This run series determines the pressure at which the density of Zn2TeS (P3m1) reaches 5.00 g/cm³, within 0.01 g/cm³. Each run is a PBE calculation in VASP 6.6.1. The available settings are limited to 0, 0.5, 1 and 1.5 GPa.

The first run is at 0 GPa. It gives 4.87 g/cm³. The value so far is too low. Since pressure raises the density, the next setting is taken from the side this points to. That setting is 0.5 GPa. It gives 4.92 g/cm³. The last two results define a straight line. This line meets the target at about 1.30 GPa. The next run uses the nearest setting, 1.5 GPa, and gives 5.01 g/cm³. The result is close enough to the target. The search finishes after three runs.